Question: at which biaxial strain in the (100) plane does the density of Cu3Pt (C2/m) reach 12.97 g/cm³, within 0.02 g/cm³? Calculations with r2SCAN in VASP answer it. Only the following settings are available: -2.25, -1.5, -0.75 and 0 %.

At 0 %, the first run gives 12.69 g/cm³. Because stretching a crystal usually lowers its density and the current value is too low, the next setting to try is -0.75 %. This yields 12.81 g/cm³. A straight line through the last two runs reaches the target at about -1.75 %. The nearest available setting is -1.5 %. It gives 12.92 g/cm³. The last step went the right way but not far enough. The next run is at -2.25 %, further on. It gives 13.04 g/cm³. No setting reaches 12.97 g/cm³ within the tolerance. The two neighbouring settings -2.25 % and -1.5 % give results on either side of it. Of these, -1.5 % is closer, with 12.92 g/cm³. Drawing a straight line between the results gives roughly -1.81 %.